The mean nearest-neighbour distance should be 2.142 Å, within 0.030 Å. Candidates: 11 crystals that contain germanium, calculated in turn with PBE in CP2K.

The table lists the mean atomic mass, known beforehand, for each candidate.

| candidate | mean atomic mass (u) |
|---|---|
| Zr2SiGeO8 (Cmm2) | 34.26 |
| Sc2GeSe2S2 (Imm2) | 54.94 |
| PdPtSiGe (Pm) | 100.55 |
| MgTiGeSnO6 (R3) | 35.95 |
| Sc2GeSe4 (I-4m2) | 68.35 |
| GeSn (I-4m2) | 95.67 |
| Zn4Si3GeN8 (P-4) | 33.15 |
| GeTeO4 (Cmmm) | 44.04 |
| SiGe5 (I-4m2) | 65.21 |
| ZrTaSiGe (Pmn2_1) | 93.22 |
| Ge2SnS5O (P1) | 48.92 |

Among crystals that contain germanium, a higher mean atomic mass has mostly gone with a larger mean nearest-neighbour distance in earlier results. The search uses this to pick candidates.

Run 1, ZrTaSiGe: 2.655 Å. To bring the value down, Sc2GeSe2S2 is chosen for its lower mean atomic mass (54.94 u). Result: 2.572 Å. The result is too high. Moving to a lower mean atomic mass, Zn4Si3GeN8 at 33.15 u gives 1.846 Å. Drawing a straight line through the last two results gives about 42.03 u for the mean atomic mass. Of those left, GeTeO4 (44.04 u) is nearest: 1.997 Å. From the last two results on a straight line, the target lies at about 54.50 u in mean atomic mass. The run on Ge2SnS5O (48.92 u) gives 2.130 Å. This crystal is the one that was looked for, and the search ends.